## Adjusting the thickness of a film with (010) faces to reach a set electron affinity in Hg2SeS (Cm)

At which thickness of a film with (010) faces does the electron affinity of Hg2SeS (Cm) come to 4.47 eV, within 0.03 eV? This was determined from PBEsol calculations performed in GPAW 26.7.0. Runs are available at 4.3, 6.4, 8.5 and 10.6 Å and at no other settings.

At 4.3 Å, the initial run gave a value of 4.07 eV. An extreme setting was used for the first run, and its value fell short of the target. The remaining candidates therefore all lay to one side of it. Moving to 8.5 Å gave 4.63 eV. As the target lies between the values at 4.3 Å and 8.5 Å, a calculation at 6.4 Å followed. This gave 4.45 eV. The result is within the tolerance, and no further runs were needed. In total the search took three runs.